### Finding the biaxial strain in the (001) plane that gives SiGeO4 (C2) a chosen minimum direct gap

We look for the biaxial strain in the (001) plane that brings the minimum direct gap of SiGeO4 (C2) to 3.94 eV, with a tolerance of 0.01 eV, using PBEsol calculations in VASP 6.6.1. Calculations are possible at -0.75, 0, +0.75 and +1.5 %, but not at any setting in between.

At −0.75 %, the first calculation gives 4.01 eV. At the extreme setting the value is too high. With no setting further out to try, the search has to continue on the opposite side, and 0 % is the next candidate. Its result is 3.99 eV. From a straight line through the two most recent points, the target lies near +1.88 %. At +1.5 %, the nearest available setting, the result is 3.84 eV. A straight line through the last two runs reaches the target at about +0.50 %. The nearest available setting is +0.75 %, which gives 3.93 eV. With 3.93 eV at +0.75 %, the target is met, after four runs in all.